The question is what biaxial strain in the (110) plane brings the strain normal to the plane of SiGeO4 (I-4) to 0.5 %, give or take 0.1 %. It is settled by r2SCAN calculations in VASP 6.6.1. The available settings are -2.4, -1.2, +1.2 and +2.4 %, and no others.

A first run is made at +1.2 %. It gives −0.6 %.
So far the result is too low. It is known that a crystal that is stretched in a plane usually gets thinner across it. The search therefore moves to −2.4 %, which gives 1.2 %.
The last two runs, joined by a straight line, point to about −1.0 %. The run is made at −1.2 %, the nearest setting, and gives 0.6 %.
This lies close enough to the target of 0.5 %, and the search stops after three runs.